The question here: at what biaxial strain in the (0001) plane does the mean nearest-neighbour distance of LaGa2Pt3 (P6/mmm) reach 2.681 Å, within 0.001 Å? We answer it with PBEsol calculations in VASP. Only the settings 0, +1, +2 and +3 % can actually be computed here.

At 0 %, the first result is 2.675 Å. The current value is too low. From physics, stretching a crystal usually moves its atoms apart, so the search moves on to +2 %. The result is 2.685 Å.

From a linear estimate, the target should lie near +1.2 %. The closest setting available is +1 %, giving 2.681 Å. That is within the tolerance, so the search ends here after three runs.